Using AM05 in ABINIT, I look for the pressure at which the change in volume per atom of NaCl (rock salt) equals -12.230 %, within 0.600 %. For this exercise, runs are possible at 2, 4, 6 and 8 GPa only.

The first calculation is at 2 GPa. It gives -7.260 %. My first run already used a setting at one end of the range, and its value came out too high. That leaves only settings on one side, so I try 6 GPa next. It gives -16.189 %. According to a linear estimate from the last two runs, about 4.2 GPa should hit the target. The nearest available choice is 4 GPa. It yields -12.327 %. The result lies within the tolerance, so I am done after three runs.

All runs from this section appear in the table below, in the same order as I made them.

```
pressure (GPa),change in volume (%)
2,-7.260
6,-16.189
4,-12.327
```